The search covers 12 crystals that contain phosphorus, looking for a mean nearest-neighbour distance of 2.34 Å with a tolerance of 0.02 Å. Each candidate is calculated separately with LDA in Quantum ESPRESSO.

For all candidates, the mean atomic mass is available beforehand:

| candidate | structure | mean atomic mass (u) |
|---|---|---|
| AlP | WC type | 29 |
| Al2In2PN3 | Pmm2 | 45 |
| Ca4P2O | I4/mmm | 34 |
| CdP2O6 | P-31m | 30 |
| Al3P2N | P3m1 | 26 |
| RuP2 | Pnnm | 54 |
| In3AsPN | P3m1 | 77 |
| B3AsP2 | I-4m2 | 28 |
| Ga5InP4 | R3m | 59 |
| Ga4Sb3P | P-43m | 84 |
| LiLaCdP2 | Pmmm | 64 |
| Ga3BSbP3 | Pmm2 | 54 |

Within crystals that contain phosphorus, those with a higher mean atomic mass have mostly shown a larger mean nearest-neighbour distance in earlier results, and the selection follows this rule. The first candidate is Ga4Sb3P, with a mean nearest-neighbour distance of 2.48 Å. This is too high, so a crystal with a lower mean atomic mass is next: In3AsPN, with 77 u. It gives 2.35 Å. This crystal is the one sought, which ends the search after two runs.